For 10 crystals that contain palladium, the question is which one has a density of 6.574 g/cm³, give or take 0.200 g/cm³. The density of each candidate is calculated in turn with PBE in VASP. The following table lists the known mean atomic mass of each candidate.

```
candidate    structure  mean atomic mass (u)
Fe2CoPd           Pmmm                  69.3
Co2AuPdGe4          Pm                  89.0
CaZn2Pd3        P6/mmm                  81.7
CoPd3Si4          P4mm                  61.3
MnFeNi3Pd3        Amm2                  75.8
Ti4Pd3PtSi8         Pm                  58.2
PdSi         CsCl type                  67.3
V3Hg8Pd         P4/mmm                 155.3
CaPd2AsP          P4mm                  71.8
ScZn2AuPd4        R-3m                  99.8
```

Earlier results for crystals that contain palladium show that those with a higher mean atomic mass mostly have a higher density. This guides the choice of candidates.

First in line is Co2AuPdGe4, with a density of 9.577 g/cm³. Since the value is above the target, a candidate with a lower mean atomic mass is chosen: Ti4Pd3PtSi8, at 58.2 u. Its result is 6.526 g/cm³. The search ends here, since this crystal meets the target of 6.574 g/cm³.